The question was which of these 14 crystals of space group P-62m that contain silicon reaches a formation energy of -0.7136 eV/atom, give or take 0.0300 eV/atom. I worked through them one by one with SevenNet-l3i5 in SevenNet. Here are the candidates with their mean atomic mass, which I had beforehand:

| candidate | mean atomic mass (u) |
|---|---|
| Zr3Cu3PdSi2 | 69.66 |
| Ta3Co3SiGe2 | 99.22 |
| Zr3CuPd3Si2 | 79.18 |
| Mg6Si2B | 23.65 |
| Ga6Si2B | 53.92 |
| Nb3Co3SiGe2 | 69.87 |
| PdPtSi | 109.86 |
| ZrHfMn2Si2 | 72.63 |
| YGaSi | 62.24 |
| Ta6Si2B | 128.08 |
| ZrHfRe2Si2 | 116.38 |
| Pd6SiGe2 | 90.21 |
| Zr3Cu4Si2 | 64.89 |
| Ni6Si2B | 46.57 |

Earlier results for crystals of space group P-62m that contain silicon show that those with a higher mean atomic mass mostly have a lower formation energy, so I used that to guide my choice. I began with YGaSi and found a formation energy of -0.5008 eV/atom. The result exceeded the target, and a candidate with a higher mean atomic mass was chosen, Zr3CuPd3Si2 at 79.18 u. This gave -0.8216 eV/atom. Following a straight line through the last two results, the target lies at a mean atomic mass of about 73.48 u. The nearest crystal left is ZrHfMn2Si2 (72.63 u), and its result was -0.7333 eV/atom. That makes this the crystal I was after, matching -0.7136 eV/atom closely enough.